Among 11 crystals that contain oxygen, I searched for one whose volume per atom equals 14.341 Å³ to within 0.200 Å³, using SevenNet-0 calculations in SevenNet 0.13.0, one candidate at a time. The following table lists the mean atomic mass of each candidate, which was known before the search.

| candidate | structure | mean atomic mass (u) |
|---|---|---|
| RbNaTa2O6 | Amm2 | 56.6 |
| Sr2ZrNbO6 | C2/m | 45.5 |
| LiSbSeO | R3m | 55.9 |
| MgTiB2O6 | R-3 | 19.0 |
| HfTiO4 | P4/mmm | 48.4 |
| La2NbVO8 | I-4 | 45.8 |
| TiPbSeO2 | P4/mmm | 73.2 |
| La3In4BiO12 | Pm | 63.8 |
| LuYGa2O6 | P4/mmm | 49.9 |
| ZrTiGe2O6 | Fm-3m | 38.0 |
| Sc2Sn2O7 | C2/m | 39.9 |

In earlier results for crystals that contain oxygen, the ones whose mean atomic mass is higher mostly have a volume per atom that is larger. This trend, which I apply only within crystals that contain oxygen, guided the choice.

The volume per atom of MgTiB2O6, the first candidate, is 9.390 Å³.

To raise the result, I turned to HfTiO4, which has a higher mean atomic mass of 48.4 u. Its result is 10.133 Å³.

The value is below the target. Moving to a higher mean atomic mass, I calculated TiPbSeO2, whose mean atomic mass is 73.2 u, and found 16.378 Å³.

A straight line through the last two results puts the target at a mean atomic mass of about 65.1 u. Of the remaining candidates, La3In4BiO12 comes nearest (63.8 u), and it gives 14.441 Å³.

That is within the tolerance of the target, and I stopped the search at this crystal.